Which of 15 crystals of three elements has an effective electron mass of 0.39 mₑ, within 0.03 mₑ? The effective electron mass is calculated with optB88-vdW in VASP, one candidate at a time. The crystal structures were relaxed beforehand with PBE+D3(BJ). Each candidate's minimum direct gap, taken from earlier calculations, is listed below.

```
candidate,minimum direct gap (eV)
AlCuCl4 (P2/m),1.874
MgB2Cl8 (P-3m1),3.543
MoSeS (P6_3mc),1.593
GaInSe2 (P6_3mc),0.321
Ga2SeS (P3m1),1.024
Sn4Se5S3 (P3m1),0.736
CuBiCl4 (C2/m),0.692
AlInS3 (Cm),1.847
In2SeS (P6_3mc),0.496
Al2SeS (P-6m2),2.449
Zr2SeS3 (P3m1),1.015
SnPbI6 (R3),0.671
Ga7InSe8 (P3m1),0.518
MgB2I8 (P-3m1),0.896
Ga2TeSe (P6_3mc),0.309
```

Guide: for crystals of three elements, earlier results show a larger effective electron mass mostly where the minimum direct gap is larger.

For GaInSe2, tried first, the effective electron mass comes out at 0.07 mₑ. Below the target, so a larger minimum direct gap is needed: Ga2SeS, at 1.024 eV, gives 0.15 mₑ. Too low. Next is AlInS3, whose minimum direct gap is larger (1.847 eV). Result: 0.40 mₑ. This matches 0.39 mₑ within the tolerance, so this crystal is the one looked for.